The task is to find, among 9 crystals that contain silicon, a crystal with a maximum atomic spin moment of 4.6 μB within 0.2 μB. We use PBE+U in VASP and treat the candidates one by one.

For each candidate, the volume per atom is already known from previous calculations. The table collects these values.

```
candidate            volume per atom (Å³)
NaMnSi2O6 (C2/c)                    11.07
EuSiAs (Pnma)                       26.52
Rb2NiSi2O6 (C222_1)                 15.81
Mn3SiSn3O8 (Cmc2_1)                 19.71
Co2Si2O7 (C2/c)                     11.65
Gd2RhSi3 (P6_3/mmc)                 19.64
Gd4Ga2Pd4Si (C2/c)                  20.67
Fe2Si4Pb3O14 (P321)                 12.93
Cs2Ni2Si2O7 (P-31m)                 13.02
```

Earlier calculations on crystals that contain silicon reveal a trend: the crystals with a larger volume per atom mostly show a larger maximum atomic spin moment as well. The search follows this trend.

A first calculation, for NaMnSi2O6, returns 3.9 μB. This result is too low, so we turn to a crystal with a larger volume per atom: Fe2Si4Pb3O14, whose volume per atom is 12.93 Å³. It gives 4.2 μB. From a linear estimate through the last two points, the target requires a volume per atom near 15.41 Å³. The nearest remaining candidate is Rb2NiSi2O6, at 15.81 Å³, which gives 1.8 μB. The result for Rb2NiSi2O6 moves away from the target, against the rule of thumb, so the volume per atom is not all that counts. We continue the search. Since the result falls short of the target, the next candidate has a larger volume per atom. We take Mn3SiSn3O8 (19.71 Å³) and find 4.5 μB. This is the crystal the search looks for, and the search ends after four runs.